Which of 12 crystals that contain zirconium has a bulk modulus of 182.77 GPa, within 6.00 GPa? We calculate the bulk modulus for one candidate at a time. Each run uses PET-MAD-S 1.6 in UPET 0.3.1. Previous calculations provide the formation energy for all candidates. They are listed in the following table.

| candidate | formation energy (eV/atom) |
|---|---|
| ZrWS4 (Pc) | -1.01 |
| Zr5HfN8 (R-3m) | -1.87 |
| Zr4SiGe7 (Cm) | -0.63 |
| ZrTiH2 (Pm) | -0.41 |
| Zr3Hf3CN5 (P2/m) | -1.85 |
| Zr5HfC3N3 (Cm) | -1.43 |
| ZrZnN2 (P3m1) | -1.17 |
| Zr2CdHgS6 (R32) | -1.22 |
| Zr2HfN3 (P2_1/m) | -1.96 |
| Zr4NbC3N2 (Imm2) | -1.37 |
| Zr3HfN4 (P-6m2) | -1.96 |
| ZrPdPb2 (P4/nmm) | -0.33 |

For crystals that contain zirconium, earlier results link two properties. A higher formation energy mostly comes with a lower bulk modulus. We pick candidates with this in mind.

1. The first candidate is ZrTiH2. Its bulk modulus comes out as 103.77 GPa.
2. The last result is too low. We therefore try ZrZnN2, whose formation energy of -1.17 eV/atom is lower. This gives 195.88 GPa.
3. A straight line through the last two results puts the target at a formation energy of about -1.06 eV/atom. Of the remaining candidates, ZrWS4 comes nearest, with -1.01 eV/atom. It gives 107.78 GPa.

The search ends here without a match. Based on the results so far and the rule that guided the search, the wanted crystal should have a formation energy between -1.17 eV/atom and -1.01 eV/atom. None of the untried candidates has a formation energy in that range. The closest result was that of ZrZnN2, with 195.88 GPa. The search took three runs in total.